To find the biaxial strain in the (0001) plane that gives SiGePbC (P3m1) a density of 6.927 g/cm³ (within 0.030 g/cm³), I ran GPAW with PBEsol at several settings. Keep in mind that the settings are limited to -3.6, -2.4, -1.2 and 0 %.

The starting point was -2.4 %, which gave 6.987 g/cm³. So far the value is too high. Since stretching a crystal usually lowers its density, the next setting should be 0 %. It gives 6.721 g/cm³.

The target sits between what -2.4 % and 0 % gave. A run at -1.2 %, between them, gave 6.850 g/cm³. -2.4 % and -1.2 % are neighbours among the settings. The target of 6.927 g/cm³ lies between their results, but neither is within the tolerance. The closest is -2.4 %, with 6.987 g/cm³. A straight line between the two reaches the target at about -1.9 %.